## Finding the pressure that gives CuI (zinc blende) the wanted minimum direct gap

Which pressure gives CuI (zinc blende) a minimum direct gap of 1.13 eV, within 0.01 eV? Calculations with LDA in FLEUR settle this. We take the structures from an earlier relaxation with PBEsol. We can run the calculations only at 0, 0.5, 1 and 2 GPa.

Starting at 0 GPa, we obtain 1.10 eV. We begin at the edge of the range and get a value that is too low. This leaves one direction open, so we continue with 1 GPa and obtain 1.16 eV.

A straight line through the last two runs reaches the target at about 0.50 GPa. The nearest available setting is 0.5 GPa, which gives 1.13 eV. This meets the target of 1.13 eV: 0.5 GPa gives 1.13 eV, after three runs in all.

Here are all of these runs in one table, in the order we ran them.

| pressure (GPa) | minimum direct gap (eV) |
|---|---|
| 0 | 1.10 |
| 1 | 1.16 |
| 0.5 | 1.13 |